At which pressure does the lattice parameter a of Si3N4 (P6_3/m) come to 7.46 Å, within 0.01 Å? Calculations with MACE-MPA-0 in MACE answer this. The data set covers 0, 5, 10 and 20 GPa and no intermediate settings.

First, at 0 GPa: 7.66 Å. So far the result is too high, and pressure usually shortens the lattice parameters. This points to 10 GPa as the next setting. It gives 7.56 Å. A straight line through the last two runs reaches the target at about 20.0 GPa. The nearest available setting is 20 GPa, which gives 7.47 Å. That result is close enough to 7.46 Å, and the search stops after three runs.

Below is a record of each run described so far, listed in the order in which it was carried out.

```
pressure (GPa)  a (Å)
0                7.66
10               7.56
20               7.47
```